Calculations with r2SCAN, run in VASP, are used here to find which of 14 crystals that contain zirconium has a formation energy of -0.8840 eV/atom, within a tolerance of 0.1000 eV/atom, testing one candidate at a time. Here is the mean nearest-neighbour distance for each candidate, as found in earlier calculations.

```
candidate,structure,mean nearest-neighbour distance (Å)
BaNaZrBiO6,P4_2/mmc,2.25
Sr2ZrNbO6,P4/mmm,2.20
ZrNi2Si2,I4/mmm,2.38
Zr2SeS,Imm2,2.68
Zr3Ta3NiGe2,P-62m,2.68
Ca3ZrHfO7,I4mm,2.14
ZrTaF6,Fm-3m,2.06
ZrTiSn2O6,Pmm2,2.00
ZrSiO4,P2,1.71
ZrHf3C4,Pmmm,2.32
ZrHfTiN3,P2_1/m,2.20
ZrTi2TaSi8,C222,2.56
ZrTaSiGe,Pmmm,2.68
ZrSn3O8,Immm,2.07
```

Previous results for crystals that contain zirconium point to a pattern. Those with a larger mean nearest-neighbour distance tend to have a higher formation energy, and this pattern steers the search.

The first candidate is ZrHf3C4, whose formation energy comes out at -1.1500 eV/atom. Too low, so we move to a larger mean nearest-neighbour distance. The choice is ZrNi2Si2, whose mean nearest-neighbour distance is 2.38 Å, and its result is -0.8503 eV/atom. That result lies within the tolerance, which makes this crystal the one being sought. The search ends after two runs.